Problem: which of the 10 crystals that contain scandium has a density of 8.39 g/cm³, to within 0.10 g/cm³? The density is calculated with MACE-MPA-0 in MACE, one candidate at a time. The candidates are listed below with their mean atomic mass, which is known beforehand.

| candidate | mean atomic mass (u) |
|---|---|
| ScGaO3 (R3c) | 32.5 |
| Sc2NbPbO6 (R32) | 48.6 |
| ScAgO3 (cubic perovskite) | 40.2 |
| Lu2ScTaO7 (Ama2) | 62.5 |
| YScIn2N4 (Imma) | 52.4 |
| ScAlO3 (P6_3/mmc) | 24.0 |
| Sc2In (P6_3/mmc) | 68.2 |
| ScAuGe (half-Heusler) | 104.9 |
| LaSc4InN6 (C2/m) | 43.1 |
| ScNbPb2O6 (P4/mmm) | 64.8 |

In earlier results for crystals that contain scandium, the mean atomic mass and density mostly rise together, a higher mean atomic mass going with a higher density. This shapes the choice. The calculation for ScAgO3, taken first, gives 5.19 g/cm³. Since the value falls short of the target, we choose a higher mean atomic mass: Sc2In (68.2 u), which gives 4.86 g/cm³. The result for Sc2In moved away from the target, against the rule of thumb, so the mean atomic mass is not all that counts. The search continues. Since the value falls short of the target, we choose a higher mean atomic mass: ScAuGe (104.9 u), which gives 8.47 g/cm³. This is the crystal we were looking for, so the search ends here.